We look for the biaxial strain in the (11-20) plane at which WO3 (P6/mmm) has a density of 6.634 g/cm³. A difference of 0.030 g/cm³ is allowed. The runs use HSE06 in the unnamed plane-wave code. We can only run the calculation at -2.4, -1.2, 0, +1.2 and +2.4 %. No other settings are available.

The first setting is +1.2 %. It gives 6.388 g/cm³. With the value too low, and knowing that stretching a crystal usually lowers its density, we choose -1.2 %. This run gives 6.650 g/cm³. That is within the tolerance, so the search stops here. An interpolation between the runs puts exactly 6.634 g/cm³ at about -1.05 %.